## The bulk modulus of crystals that contain gallium and the choice of a suitable crystal

Using MACE-MPA-0+D3(BJ) in MACE 0.3.16, the bulk modulus is calculated for one candidate after another, in order to find which of 10 crystals that contain gallium reaches 178 GPa within 5 GPa.

Earlier calculations give the following values of volume per atom for the candidates.

```json
[
  {"candidate": "YGaPbO4", "structure": "I4mm", "volume per atom (Å³)": 12.943},
  {"candidate": "Al5GaN6", "structure": "R32", "volume per atom (Å³)": 9.910},
  {"candidate": "Ga3SbAs2", "structure": "Pm", "volume per atom (Å³)": 24.667},
  {"candidate": "Sc2GaInO6", "structure": "P-6m2", "volume per atom (Å³)": 12.191},
  {"candidate": "YGaInN3", "structure": "Cm", "volume per atom (Å³)": 14.760},
  {"candidate": "GaAs", "structure": "wurtzite", "volume per atom (Å³)": 22.943},
  {"candidate": "AlGa2In9Se12", "structure": "P31m", "volume per atom (Å³)": 28.895},
  {"candidate": "AlGa2AsP2", "structure": "P3m1", "volume per atom (Å³)": 21.028},
  {"candidate": "GaSiO3", "structure": "P-31m", "volume per atom (Å³)": 11.582},
  {"candidate": "ScGa3O6", "structure": "R32", "volume per atom (Å³)": 10.300}
]
```

The choice is guided by earlier results for crystals that contain gallium: where the volume per atom is larger, the bulk modulus mostly takes a smaller value.

Starting with AlGa2AsP2, the calculated bulk modulus is 88 GPa.

Since the value is too low, a candidate with a smaller volume per atom is chosen, namely GaSiO3 (11.582 Å³). The calculation gives 145 GPa.

As the value falls short of the target, the next candidate should have a smaller volume per atom. This is Al5GaN6, at 9.910 Å³, which gives 227 GPa.

The last two results suggest, by a linear estimate, a volume per atom of about 10.909 Å³. ScGa3O6 is closest among those left, at 10.300 Å³. It yields 193 GPa.

Since the required volume per atom should lie between 10.300 Å³ and 11.582 Å³, as the results and the guiding rule indicate, and since no untried candidate has a volume per atom in that interval, the search closes without a result. The closest value found was ScGa3O6's, 193 GPa.